**Finding the right pressure for the band gap of AlS (P6_3/mmc)**

Which pressure puts the band gap of AlS (P6_3/mmc) at 2.120 eV, allowing 0.030 eV either way? Runs with HSE06+D3 in VASP 6.6.1 provide the answer. Runs were possible at a fixed set of values, namely 0, 1.5, 3 and 6 GPa.

The search begins at 0 GPa, which gives 2.474 eV. The first run sat at one end of the range of settings, and its result came out too high. That leaves settings on one side only. The next run, at 1.5 GPa, gives 2.262 eV. A straight line through the last two runs reaches the target at about 2.5 GPa. The nearest available setting is 3 GPa, which gives 2.116 eV. It lies within the tolerance of the target. No further run is needed.